Among 12 crystals that contain sulfur, one is to be found whose maximum zone-centre phonon frequency without LO shift equals 443.1 cm⁻¹ within a tolerance of 9.0 cm⁻¹. The candidates are calculated one after another, with r2SCAN in the unnamed plane-wave code.

For each candidate, the volume per atom has been calculated previously. These values are collected in the table.

| candidate | structure | volume per atom (Å³) |
|---|---|---|
| CdCu2SiS4 | Pmn2_1 | 19.113 |
| Ba2H3S6N | P-62m | 21.857 |
| PtS | P4_2/mmc | 18.669 |
| Na2Al2SeS3 | C2 | 23.367 |
| HfS2 | P2_1/c | 20.222 |
| Cd3HgS4 | P3m1 | 25.562 |
| CdHgTeS | R3m | 30.451 |
| MgCd3Se2S2 | P3m1 | 26.398 |
| KMg2InS4 | I-42m | 25.188 |
| VS | NiAs type | 13.239 |
| LaNbS4 | I4_1/a | 25.114 |
| ZnCu2PbS4 | I-4 | 20.641 |

For crystals that contain sulfur, earlier results indicate that the maximum zone-centre phonon frequency without LO shift is mostly lower where the volume per atom is larger. This trend is used in choosing the next candidate. The search is begun with KMg2InS4, for which 333.0 cm⁻¹ is obtained. Since the result falls short of the target, the next candidate should have a smaller volume per atom. LaNbS4 is chosen (25.114 Å³), and 422.8 cm⁻¹ is obtained. The value lies below the target. A candidate with a smaller volume per atom is therefore needed, and Na2Al2SeS3, with 23.367 Å³, is calculated, giving 448.5 cm⁻¹. The search is concluded here, as this crystal gives the required value.